A scan over the biaxial strain in the (001) plane to reach a wanted Fermi velocity for TiRu2W (P4/mmm)

For TiRu2W (P4/mmm), we look for the biaxial strain in the (001) plane at which the Fermi velocity comes to 3.5 ×10⁵ m/s within 0.1 ×10⁵ m/s. All runs use PBE and are done in CP2K. The geometries used here come from an earlier relaxation with PBEsol. Runs can be done at -3, -1.5, 0, +1.5 and +3 %, but not at any setting in between or beyond.

We start at 0 % and get 4.5 ×10⁵ m/s. We are above the target, and with only one run we cannot say which way to go. Trying +1.5 % gives 4.1 ×10⁵ m/s.

A straight line through the last two runs reaches the target at about +3.7 %. The nearest available setting is +3 %, which gives 3.5 ×10⁵ m/s. This result is close enough, so no further runs are needed.